Effect of pressure on the density of AlInO3 (cubic perovskite)

The pressure at which AlInO3 (cubic perovskite) attains a density of 6.46 g/cm³, within 0.01 g/cm³, is sought through calculations with r2SCAN in the unnamed code. The computed data cover only the settings 0, 2, 4, 6 and 8 GPa.

Run one, at 0 GPa, gives 6.40 g/cm³. With the current value too low, the search moves to 2 GPa, because pressure raises the density. This setting gives 6.46 g/cm³. The target of 6.46 g/cm³ is thus met within the tolerance.